For InAgPt6 (P4/mmm), we search for the biaxial strain in the (110) plane that gives a density of 17.603 g/cm³, with a tolerance of 0.030 g/cm³. The calculations use MACE-MPA-0 in MACE. You can pick from -2, -1, 0, +1 and +2 %, and no other settings are possible for the runs.

At 0 %, our first calculation gives 17.757 g/cm³.
The result so far is too high. Since stretching a crystal usually lowers its density, the next run uses +1 %, which gives 17.585 g/cm³.
This value is close enough to the target, and we stop after two runs.
For the record, interpolation between runs gives about +0.90 % for exactly 17.603 g/cm³.